The refractive index at 589 nm of SnS2 (P6_3mc) depends on the pressure. We look for the pressure that gives 3.40, within 0.01. For this we run r2SCAN+rVV10 calculations in VASP. Settings in between cannot be run. The allowed settings are 0, 2, 4, 6 and 8 GPa.

A first run at 2 GPa gives 3.22. We are below the target. With one run, the trend is unknown. The next run is at 6 GPa and gives 3.36.

By a straight line through the last two points, the target lies at about 7.1 GPa. We run at 8 GPa, the nearest setting. This gives 3.42. The settings 6 GPa and 8 GPa sit next to each other, and 3.40 lies between their results. The tolerance is not met by either. The nearest result is 3.42, from 8 GPa. A straight line through both results crosses 3.40 at about 7.3 GPa.

Here are all of these runs in one table. The first row is the earliest run.

| pressure (GPa) | refractive index at 589 nm |
|---|---|
| 2 | 3.22 |
| 6 | 3.36 |
| 8 | 3.42 |